The uniaxial stress of TaNb3N4 (Pm) as a function of strain along [010] under uniaxial stress: search for the target value

For TaNb3N4 (Pm), the strain along [010] under uniaxial stress giving a uniaxial stress of 1.03 GPa within 0.10 GPa is located with PBE calculations in the unnamed plane-wave code. Results can be obtained at -1, -0.5, +0.5 and +1 % and at no intermediate or additional settings.

The calculation at -1 % yields -1.35 GPa.
It is known that more stretching needs more tensile stress. With the current value too low, -0.5 % was therefore chosen next, and -0.69 GPa was obtained.
A linear estimate from the last two runs puts the target near +0.80 %. At +1 %, the closest setting available, 1.46 GPa is obtained.
From a straight line through the last two results, the target is expected at about +0.70 %. The run at +0.5 %, the nearest possible, gives 0.73 GPa.
No setting meets the target. The target of 1.03 GPa lies between the results for the neighbouring settings +0.5 % and +1 %, but neither result is within the tolerance. The closest is +0.5 %, with 0.73 GPa. A straight-line interpolation between the two reaches the target at about +0.71 %.